# The pressure required for a chosen change in volume per atom in Ge2SnTe3 (P4/mmm)

The problem is to find the pressure at which the change in volume per atom of Ge2SnTe3 (P4/mmm) reaches -6.248 %, within 0.400 %. Calculations with PBEsol in VASP 6.6.1 are used to answer it. The admissible settings for a run are 2, 4, 6 and 8 GPa. No other values can be treated.

A first calculation at 2 GPa gives a value of -3.376 %.
The first run was made at the extreme setting, and the value obtained is too high. Only settings on one side remain, so 6 GPa is taken next. It gives -8.991 %.
From a linear estimate based on the last two runs, the target should be reached at about 4.0 GPa. The run at 4 GPa, the nearest possible setting, gives -6.396 %.
The result is within the tolerance, so the target of -6.248 % is met and no further runs are needed.